Target: a band gap of 1.03 eV (within 0.01 eV) for PbBi2Se4 (single layer). The strain along the line at right angles to a shortest lattice vector under uniaxial stress is varied and each setting is calculated with r2SCAN in VASP. The entries for this crystal cover 0, +1, +2 and +3 % and no other settings.

Starting at 0 %, the run gives 1.23 eV. Because the first run, at the end of the range, gave too high a value, all remaining candidates lie on one side. The next is +1 %, with a result of 1.18 eV.

The change was in the right direction but too small. A run further on, at +2 %, gives 1.10 eV. The last two results, joined by a straight line, point to about +2.9 %. At +3 %, the nearest setting, the result is 1.03 eV. The result lies within the tolerance, and the search stops here.